### Finding the pressure at which MgSnO2 (P4mm) attains a chosen density

This section concerns the pressure needed for the density of MgSnO2 (P4mm) to reach 4.847 g/cm³, within a tolerance of 0.040 g/cm³. I ran PBE+D3(BJ) calculations in Quantum ESPRESSO at successive settings. Calculations can be carried out only at the following settings: 0, 2, 4 and 6 GPa.

I began at 0 GPa and obtained 4.250 g/cm³. It is known that pressure raises the density. As my value so far was too low, I moved to 2 GPa, where the calculation gave 4.577 g/cm³. The last two runs, joined by a straight line, point to about 3.7 GPa. At 4 GPa, the closest available setting, I obtained 4.820 g/cm³. This is close enough to 4.847 g/cm³ to fall within the tolerance, so no further runs were needed.

The complete sequence of runs described above is listed in the following table.

| pressure (GPa) | density (g/cm³) |
|---|---|
| 0 | 4.250 |
| 2 | 4.577 |
| 4 | 4.820 |